**Finding a crystal with a chosen electron affinity among films with (11-20) faces**

Using GPAW 26.7.0 with rSCAN, I determine which of 8 films with (11-20) faces has an electron affinity of 4.001 eV, to within 0.040 eV, by calculating one candidate after another. Before these calculations, I had relaxed the crystal structures with r2SCAN. Known values of the band gap, from earlier calculations, for each candidate:

| candidate | crystal structure | film | band gap (eV) |
|---|---|---|---|
| ZnHgTeSe(11-20) | R3m | 6.5 Å | 1.33 |
| In2AsP(11-20) | R3m | 8.4 Å | 1.34 |
| GaAlP2(11-20) | P3m1 | 9.6 Å | 2.01 |
| Si2GeSn(11-20) | P3m1 | 4.1 Å, H-capped | 2.77 |
| NaBiF4(11-20) | R-3m | 6.0 Å | 4.15 |
| SrGaSiH(11-20) | P3m1 | 8.4 Å | 0.70 |
| Al2PN(11-20) | P3m1 | 8.6 Å | 1.53 |
| AlAs(11-20) | wurtzite | 18.0 Å | 1.86 |

Among films with (11-20) faces, a larger band gap has mostly gone with a smaller electron affinity in earlier results. I let this guide my choice.

The first candidate is Al2PN(11-20), which gives 3.756 eV.

The last value is too low. I continue with ZnHgTeSe(11-20), whose band gap of 1.33 eV is smaller, and get 4.271 eV.

The value is above the target. I move to In2AsP(11-20), whose band gap is larger (1.34 eV), and obtain 4.012 eV.

This is the crystal sought. The search is complete.